Which of 16 crystals that contain magnesium has a minimum direct gap of 4.1 eV, within 0.2 eV? We answer this by calculating the minimum direct gap with PW91 in GPAW, one candidate after the other. The crystal structures were relaxed beforehand with PBE, a different method from the one used for these values. For every candidate, the mean atomic mass is known beforehand and given below.

```
candidate             mean atomic mass (u)
MgZnSe2 (P3m1)                        61.9
Mg2Zn3Hg3S8 (P3m1)                    68.9
MgZn3Se2S2 (P3m1)                     55.3
MgZnO2 (P3m1)                         30.4
MgSiN2 (Pna2_1)                       20.1
Mg2TeS (Cm)                           52.1
MgTiO3 (R3m)                          24.0
MgZn2CdO4 (Amm2)                      41.4
Mg2Hg2Te3Se (Pmm2)                   113.9
Mg4Al6SO12 (I-43m)                    21.0
MgCO3 (R-3c)                          16.9
MgSnO3 (R3m)                          38.2
MgTiO3 (C2/c)                         24.0
MgPb2Br6 (P-3m1)                     102.0
BaSr2MgGe2O8 (P-3m1)                  43.6
SrMg2Bi2 (P-3m1)                     110.8
```

Earlier results for crystals that contain magnesium show that those with a higher mean atomic mass mostly have a smaller minimum direct gap. This guides which candidate to try next. Our first calculation, for MgZn2CdO4, gives a minimum direct gap of 0.7 eV. Since the value is too low, we pick MgCO3, whose mean atomic mass is lower at 16.9 u. The calculation gives 5.6 eV. The target lies below this result, so the search continues with MgZnO2, which has a higher mean atomic mass of 30.4 u. It yields 1.6 eV. A linear estimate based on the last two results points to a mean atomic mass of about 22.0 u. The nearest candidate still available is Mg4Al6SO12, with 21.0 u. It gives 4.1 eV. This crystal therefore meets the target of 4.1 eV, and the search is complete after four runs.